## Search over pressure for a chosen lattice parameter a of CsF (rock salt)

I want the pressure that brings the lattice parameter a of CsF (rock salt) to 5.885 Å, within 0.009 Å, and I find it through PBEsol calculations in VASP. In this workflow I am limited to the settings 0, 1, 2 and 3 GPa.

The first run, at 2 GPa, gives 5.830 Å.

The value so far is too low. Since pressure usually shortens the lattice parameters, I moved to 1 GPa, which gave 5.888 Å. So the answer is 1 GPa, with 5.888 Å, found in two runs.